We look for a mean nearest-neighbour distance of 2.7401 Å, within 0.0200 Å, among 10 crystals of space group P-3m1 that contain molybdenum. The candidates are calculated one after the other with PBEsol, run in the unnamed code.

The mean atomic mass is already known for every candidate. It is listed below.

<table>
<tr><th>candidate</th><th>mean atomic mass (u)</th></tr>
<tr><td>IrMo</td><td>144.09</td></tr>
<tr><td>NbMoAs2</td><td>84.67</td></tr>
<tr><td>ZnMoN2</td><td>47.34</td></tr>
<tr><td>VMoC2</td><td>42.73</td></tr>
<tr><td>WMo2S9</td><td>55.36</td></tr>
<tr><td>WMo2Se9</td><td>90.54</td></tr>
<tr><td>TaMo2</td><td>124.28</td></tr>
<tr><td>WMo2O9</td><td>43.31</td></tr>
<tr><td>MgMnMo2N4</td><td>40.90</td></tr>
<tr><td>ZrMo3N4</td><td>54.39</td></tr>
</table>

In earlier results for crystals of space group P-3m1 that contain molybdenum, crystals with a higher mean atomic mass mostly show a larger mean nearest-neighbour distance. The choice of candidate follows this trend.

The search opens with NbMoAs2, whose mean nearest-neighbour distance turns out to be 2.5594 Å.

That is too low, so next we pick a crystal with a higher mean atomic mass: TaMo2, at 124.28 u. It gives 2.7320 Å.

The calculation for TaMo2 gives 2.7320 Å, which is close enough. This is the answer.